This entry records a search among 8 crystals of two elements for one with a band gap of 1.42 eV, to within 0.20 eV. Candidates are calculated one after another using DD-r2SCANH in VASP 6.6.1. All calculations start from geometries relaxed with r2SCAN+rVV10.

The mean atomic mass of each candidate, known beforehand, is given in the table below.

<table>
<tr><th>candidate</th><th>structure</th><th>mean atomic mass (u)</th></tr>
<tr><td>BN</td><td>P-6m2</td><td>12.41</td></tr>
<tr><td>SnO</td><td>Pmn2_1</td><td>67.35</td></tr>
<tr><td>BN</td><td>NiAs type</td><td>12.41</td></tr>
<tr><td>BN</td><td>R3m</td><td>12.41</td></tr>
<tr><td>WTe2</td><td>R3m</td><td>146.35</td></tr>
<tr><td>Se2C</td><td>Pa-3</td><td>56.65</td></tr>
<tr><td>MoTe2</td><td>P6_3/mmc</td><td>117.05</td></tr>
<tr><td>BN</td><td>zinc blende</td><td>12.41</td></tr>
</table>

For crystals of two elements, previous results indicate that the band gap is mostly smaller when the mean atomic mass is higher. This is used to order the candidates.

1. The first calculation, for Se2C, yielded 4.15 eV.
2. Too high. Following the rule of thumb, WTe2 was chosen next for its higher mean atomic mass of 146.35 u, and it gave 1.36 eV.

This identifies the crystal in question, and no further candidates were examined.